# Finding the strain along [0001] under uniaxial stress at which SiC (P6_3mc) reaches a set maximum zone-centre phonon frequency without LO shift

At which strain along [0001] under uniaxial stress does the maximum zone-centre phonon frequency without LO shift of SiC (P6_3mc) come to 915.10 cm⁻¹? The tolerance is 3.00 cm⁻¹. Runs are done with PBEsol in Quantum ESPRESSO. The available settings are -1.5, 0, +1.5 and +3 %. No others can be run.

The search starts at 0 %, which gives 935.93 cm⁻¹. Above target. With one point the trend is unknown, so +1.5 % is tried next. Result: 913.01 cm⁻¹. +1.5 % gives 913.01 cm⁻¹, which meets the target. Two runs were needed. Interpolation between the runs puts exactly 915.10 cm⁻¹ at about +1.36 %.